## Screening crystals that contain tin for a chosen effective electron mass

This section searches 15 crystals that contain tin for an effective electron mass of 0.66 mₑ, within 0.01 mₑ. Each candidate is calculated in turn with PBE+D3 in SIESTA 5.4.2. Earlier calculations give the minimum direct gap for every candidate. They are listed below.

```
candidate     structure  minimum direct gap (eV)
SrSnO3             Pnma                     1.74
Mg2SnO4            Imma                     2.30
MgSnO3             Pnma                     1.68
MgZnSn2O6            R3                     1.77
BaSnF4           P4/nmm                     3.59
Cs2SnPbBr5Cl       Amm2                     0.92
CdSnO2             P4mm                     1.34
MgSnO2             P4mm                     1.78
SrCaSn2O6         Fm-3m                     0.80
ZnSnO3             Pnma                     0.89
K2SnPbBr6        P4/mmm                     0.88
Cd5SnSe4S2         P3m1                     0.81
CdSnO3             Pnma                     0.56
Cs2CdSnBr5Cl       Amm2                     1.67
ZnSnO3             C2/m                     0.55
```

Within crystals that contain tin, the effective electron mass is mostly larger where the minimum direct gap is larger. This rule from earlier results directs the search.

MgZnSn2O6 is calculated first. It gives 0.22 mₑ.

The value is below the target. The next candidate should have a larger minimum direct gap. BaSnF4 has 3.59 eV, and it gives 0.66 mₑ.

This value is close enough to the target. No further crystal is checked.